For AlBiO3 (R3c), the question is at which share of Bi replaced by Sb the lattice parameter c reaches 13.466 Å, within 0.005 Å. Calculations with r2SCAN in the unnamed plane-wave code answer it one run at a time. It helps to keep in mind that the calculations cover just 0, 7.14, 12.5 and 25 %, and nothing beyond these settings.

The search opens at 7.14 %, with a result of 13.386 Å.

The value is below the target, but from one run we cannot yet tell which way the setting should change. A second run at 12.5 % gives 13.407 Å.

Drawing a straight line through the two most recent results points to about 27.6 %. We take the closest setting, 25 %, and get 13.464 Å.

With this, the target of 13.466 Å is met within the tolerance, and no further runs are needed.